# Matching a set density of states near the Fermi level within crystals of two elements

The target is a density of states near the Fermi level of 0.40 states/eV per atom, with a tolerance of 0.03 states/eV per atom, among 9 crystals of two elements. Each candidate is calculated in turn with PW91 in Quantum ESPRESSO. All structures were first relaxed with PBEsol, and these relaxed structures were used here. Known values of mean atomic mass for all candidates are listed here.

| candidate | mean atomic mass (u) |
|---|---|
| ScP (rock salt) | 38 |
| TiN (rock salt) | 31 |
| AlCo (CsCl type) | 43 |
| WN (wurtzite) | 99 |
| ZrHf (R-3m) | 135 |
| RuMo (WC type) | 99 |
| Si4C (R-3m) | 25 |
| SnSb (rock salt) | 120 |
| AlRu (CsCl type) | 64 |

For crystals of two elements, earlier results suggest that the density of states near the Fermi level is mostly higher where the mean atomic mass is higher. Candidates are chosen with this in mind.

For AlRu, the first candidate, the result is 0.78 states/eV per atom.

The result exceeds the target. Moving to a lower mean atomic mass, the next candidate is Si4C (25 u), which gives 0.15 states/eV per atom.

The last two results, joined by a straight line, point to a mean atomic mass near 40 u. Next is ScP, whose mean atomic mass of 38 u is the closest remaining. The result is 0.13 states/eV per atom.

Contrary to the rule of thumb, ScP took the value further from the target. Clearly mean atomic mass does not decide everything, and the search continues. Since the value is below the target, a candidate with a higher mean atomic mass is chosen: AlCo, at 43 u. Its result is 0.41 states/eV per atom.

The search ends here, since this crystal meets the target of 0.40 states/eV per atom.